Worked example: searching crystals that contain molybdenum for a target density

We are looking for a density of 11.992 g/cm³, within 0.200 g/cm³, among 11 crystals that contain molybdenum. The density is calculated for one crystal at a time, with PBEsol in the unnamed code.

We already know the mean atomic mass of every candidate, as listed below.

```
candidate         mean atomic mass (u)
Pd7RhMo (Fmm2)                   104.9
NbMoCN (P3m1)                     53.7
HfTi2MoN4 (Pmm2)                  53.3
Pd8Mo (I4/mmm)                   105.3
HfTaMoC3 (Imm2)                   81.9
TiNiWMo (F-43m)                   96.6
TaVMoO8 (P1)                      41.4
NbMo3 (P2/m)                      95.2
TaMo2N3 (P-3m1)                   69.1
IrMo3 (Pm-3n)                    120.0
Ta2VMoC2 (P3m1)                   88.8
```

Earlier results for crystals that contain molybdenum show that those with a higher mean atomic mass mostly have a higher density. We use this to guide the choice. The first candidate is NbMoCN. Its density comes out as 8.535 g/cm³. This is too low, so a crystal with a higher mean atomic mass is chosen next: Ta2VMoC2, with a mean atomic mass of 88.8 u. It gives 11.752 g/cm³. The last two results define a straight line that meets the target at a mean atomic mass of around 91.4 u. The nearest remaining crystal is NbMo3 (95.2 u), which gives 10.007 g/cm³. Contrary to what we expected, NbMo3 is further from the target. Clearly, more than the mean atomic mass matters. Being below the target, the result points to a higher mean atomic mass. For Pd8Mo (mean atomic mass 105.3 u), the calculation gave 12.029 g/cm³. This crystal fits the target, and the search is done.